### Mean nearest-neighbour distance of Pb4As (I4/mmm) as a function of shear strain between [100] and [001]

Which shear strain between [100] and [001] gives Pb4As (I4/mmm) a mean nearest-neighbour distance of 3.2289 Å within 0.0030 Å? Calculations with SevenNet-0 in SevenNet 0.13.0 answer this. Calculations are available only at 0, +1.5, +3 and +4.5 %.

Starting from +1.5 % gives 3.2158 Å. This is too low, and one run does not show which way to go. A second run at 0 % gives 3.2308 Å. With the result this close to 3.2289 Å, within the tolerance, no further runs are needed. The search took two runs. The interpolated setting for exactly 3.2289 Å is about +0.19 %.